The aim was to find the biaxial strain in the (001) plane at which the minimum direct gap of In2Ge2O7 (C2/m) reached 1.95 eV, within 0.01 eV. This was determined by calculations with LDA in GPAW. Before these calculations, all structures had been relaxed using r2SCAN. Only the settings 0, +0.5, +1 and +1.5 % were open to calculation.

A first calculation at 0 % yielded 2.00 eV. The value from the first run was too high, and that run had already used a setting at the limit of the range. This left settings on one side only. The run with +1 % gave 1.91 eV. The straight line through the two most recent results crossed the target near +0.56 %. At +0.5 %, the nearest available setting, the result was 1.95 eV. The target was reached at +0.5 %, where the result was 1.95 eV. In total, three runs were made.